This entry records a search for the strain along [100] under uniaxial stress at which Ge2SiN4 (I-42d) has a band gap of 2.364 eV, to within 0.010 eV. All runs use PBEsol in GPAW. The crystal structures were relaxed beforehand with PBE. No settings other than -3, -1.5, 0, +1.5 and +3 % could be computed in this series.

The series began at -1.5 %, with a result of 2.422 eV. As the value is too high and the direction is not yet known, a second point was calculated at -3 %. The result was 2.471 eV. The last two results, joined by a straight line, indicate roughly +0.3 %. At 0 %, the closest setting, the result was 2.361 eV. The result agrees with the target of 2.364 eV within the tolerance, so no further runs are needed. The search took three runs.

For reference, all runs are collected in the following table in chronological order.

<table>
<tr><th>strain (%)</th><th>band gap (eV)</th></tr>
<tr><td>-1.5</td><td>2.422</td></tr>
<tr><td>-3</td><td>2.471</td></tr>
<tr><td>0</td><td>2.361</td></tr>
</table>